**Strain along [001] under uniaxial stress and the Fermi velocity of MnFePt2 (I-4m2)**

For MnFePt2 (I-4m2), the question is which strain along [001] under uniaxial stress gives a Fermi velocity of 4.413 ×10⁵ m/s within 0.008 ×10⁵ m/s. Each run is an r2SCAN+rVV10 calculation in VASP. All crystal structures are those relaxed with PBE before the present runs. The entries for this crystal cover -1.5, -1, -0.5 and 0 % and no other settings.

A first calculation at 0 % yields 4.461 ×10⁵ m/s. A value above the target at the end of the range leaves only one direction open. The run with -1 % comes next and gives 4.355 ×10⁵ m/s. Drawing a straight line through the last two runs puts the target near -0.45 %. The closest available setting is -0.5 %, which gives 4.409 ×10⁵ m/s. This is within the tolerance of the target, and the search ends after three runs.